## Finding the right biaxial strain in the (001) plane for a chosen volume per atom in ZrHfTi2Se8 (Pmm2)

Calculations with PBEsol, run in the unnamed code, are used to find the biaxial strain in the (001) plane that brings the volume per atom of ZrHfTi2Se8 (Pmm2) to 24.1 Å³, allowing 0.1 Å³ either way. The calculations can only be run at a fixed set of settings, however: -2, -1, 0, +1 and +2 %.

We begin at 0 %, which yields 23.4 Å³.

So far the value is too low. Since stretching a crystal usually gives it more volume, the next setting to try is +1 %, which gives 23.7 Å³.

A linear estimate from the last two runs points to roughly +2.3 %, so the next run is at +2 %, the nearest available, giving 24.1 Å³.

The result is within the tolerance, so the search finishes after three runs.